For AlGaAsP (Pmc2_1), the pressure is varied until the lattice parameter c is 6.526 Å within 0.003 Å. All runs use GFN1-xTB in tblite. The settings open to calculation are 0, 0.5, 1, 1.5 and 2 GPa, and no others.

A first run at 0 GPa yields 6.543 Å. The value so far is too high. Since pressure usually shortens the lattice parameters, the next run uses 1 GPa, which gives 6.511 Å.

By a straight line through the last two runs, the target lies near 0.53 GPa. At 0.5 GPa, the nearest available setting, the result is 6.527 Å. That is close enough to the target, so the search stops here.